Among 13 crystals that contain caesium, the aim was a refractive index of 1.776 to within 0.020. Each candidate was calculated in turn with PBE in Quantum ESPRESSO.

Each candidate's minimum direct gap, taken from earlier calculations, is given in the table.

| candidate | structure | minimum direct gap (eV) |
|---|---|---|
| Cs2NaInCl6 | Fm-3m | 2.96 |
| CsCdBr3 | P6_3/mmc | 2.92 |
| CsMgCl3 | P6_3/mmc | 5.10 |
| CsTlBr2 | P-3m1 | 3.28 |
| CsNaSe | P4/nmm | 2.13 |
| Cs3BrCl2 | P-3m1 | 4.74 |
| CsRbZrCl6 | F-43m | 3.66 |
| CsBr | rock salt | 4.27 |
| CsAuSe | Cmcm | 1.83 |
| CsLiH4SO5 | Cm | 4.95 |
| Cs2HBr | P4/mmm | 3.31 |
| CsBr | CsCl type | 4.29 |
| Cs2AgBiCl6 | Fm-3m | 2.78 |

The choice was guided by earlier results for crystals that contain caesium: a larger minimum direct gap mostly went with a lower refractive index.

First, CsNaSe was calculated and gave 2.027. To bring the value down, we picked CsRbZrCl6, with a larger minimum direct gap of 3.66 eV, and obtained 1.669. A straight line through the last two results put the target at a minimum direct gap of about 3.20 eV. Of those left, CsTlBr2 came nearest, at 3.28 eV, and gave 1.810. Following a straight line through the last two points to a minimum direct gap of about 3.37 eV, we chose Cs2HBr (3.31 eV). The result was 1.780. This was the crystal being looked for, and the search ended there.